Step by step: reaching a chosen transverse strain in NaF (rock salt) by changing the strain along [110] under uniaxial stress

Our question is simple to state: what strain along [110] under uniaxial stress brings the transverse strain of NaF (rock salt) to -0.5 %, to within 0.1 %? Calculations with PBE in GPAW 26.7.0 will tell us. Runs are available at -2, -1, +1 and +2 % and at no other settings.

Our starting point is +1 %, which gives -0.2 %.
The value so far is too high. We know that a crystal that is stretched in one direction usually shrinks across it, so the next setting to try is +2 %. It gives -0.5 %.
At +2 % we get -0.5 %, which meets the target. The search needed two runs.